I looked for the biaxial strain in the (100) plane that gives GaNi5P (P4/mmm) an in-plane stress of 4.34 GPa, allowing 0.50 GPa either way. The calculations use r2SCAN in the unnamed plane-wave code. The available runs cover -1.6, -0.8, +0.8 and +1.6 % and nothing in between.

The first run, at -0.8 %, gives -2.65 GPa. With the value too low, I used what is known from physics: more stretching needs more tensile stress. That pointed me to +1.6 %, and the run gave 4.54 GPa. This result meets the target within the tolerance, and two runs were enough. An interpolation between the runs puts exactly 4.34 GPa at about +1.533 %.